Finding the crystal among crystals that contain iron with the wanted net spin moment per atom

The aim here is to find, among 9 crystals that contain iron, one with a net spin moment per atom of 0.44 μB to within 0.07 μB. Each candidate gets its own PBEsol calculation in VASP 6.6.1, one after the other.

We already have the mean nearest-neighbour distance for all candidates from earlier work, as follows.

| candidate | mean nearest-neighbour distance (Å) |
|---|---|
| Fe3Ge (Cu3Au type) | 2.53 |
| Fe3Co3Pt2 (Pmmm) | 2.55 |
| LaAlFe2O6 (R3) | 1.97 |
| MgFeO2 (C2/m) | 2.08 |
| Fe2CoNi (Cmmm) | 2.47 |
| Fe3Cu (Cu3Au type) | 2.49 |
| MnFe2Co (P2/m) | 2.40 |
| FeRuSiP (Pm) | 2.29 |
| MnFe3NiPt3 (P2/m) | 2.56 |

For crystals that contain iron, past results suggest that a larger net spin moment per atom usually comes with a larger mean nearest-neighbour distance. We pick candidates with that in mind.

The first candidate is LaAlFe2O6, and it gives 0.00 μB. That is too low, so we moved to a crystal with a larger mean nearest-neighbour distance: MgFeO2, at 2.08 Å. It gives 0.00 μB. The value is too low, so we went for FeRuSiP, which has a larger mean nearest-neighbour distance of 2.29 Å. It gives 0.10 μB. To bring the value up to the target, we chose a crystal with a larger mean nearest-neighbour distance, namely MnFe2Co at 2.40 Å. The result is 1.86 μB. After four runs, we have not found the crystal we were looking for. The results and the search rule point to a mean nearest-neighbour distance between 2.29 Å and 2.40 Å, aiming at 0.44 μB, yet no candidate left to try has a value there. Of everything computed, FeRuSiP came closest with 0.10 μB.